# Matching a target density among crystals that contain titanium

The target was a density of 13.3 g/cm³, within 0.3 g/cm³, among 12 crystals that contain titanium. Each candidate was calculated separately with LDA in GPAW.

The table below gave the known mean atomic mass of each candidate.

| candidate | structure | mean atomic mass (u) |
|---|---|---|
| LuTiRu2 | Heusler | 106 |
| Ti2Nb4C3 | P-3m1 | 56 |
| TiMo3 | Cmmm | 84 |
| TiSnSe4 | P3m1 | 80 |
| TiAl2Ag | P-6m2 | 52 |
| Hf2TiC3 | Immm | 73 |
| TiGaAu2 | Heusler | 128 |
| TiSn4SeS9 | P3m1 | 59 |
| Hf2TiWO8 | Cmmm | 60 |
| TiTaN | P4/nmm | 81 |
| TiC | rock salt | 30 |
| TiFe8WMo2 | P3m1 | 73 |

Since earlier results for crystals that contain titanium had mostly paired a higher mean atomic mass with a higher density, this relation was used to pick the next candidate. The first candidate, Ti2Nb4C3, gave a density of 7.1 g/cm³. The value lay below the target. LuTiRu2, with a higher mean atomic mass of 106 u, was calculated next and gave 11.5 g/cm³. Following a straight line through the two latest results, the target lay at a mean atomic mass of about 126 u. TiGaAu2, at 128 u, was the nearest of those left and gave 13.3 g/cm³. This was the crystal that had been looked for, and the search ended.